### The biaxial strain in the (001) plane at which ZrHfO4 (Cmmm) reaches a target minimum direct gap

Target: a minimum direct gap of 3.405 eV for ZrHfO4 (Cmmm), within 0.020 eV, reached by adjusting the biaxial strain in the (001) plane. Method: PBEsol, in VASP 6.6.1. The possible settings for a run are limited to -1.5, 0, +1.5 and +3 %, so the answer has to be found among these values.

A first calculation at 0 % returns 3.614 eV.
This is too high. One run does not show which way to move, so a second run is made at -1.5 %. It gives 3.724 eV.
Assuming a straight-line dependence through the last two runs, the target would be met at about +2.8 %. At +3 %, the nearest available setting, the result is 3.391 eV.
The result lies close enough to the target of 3.405 eV, and the search stops after three runs.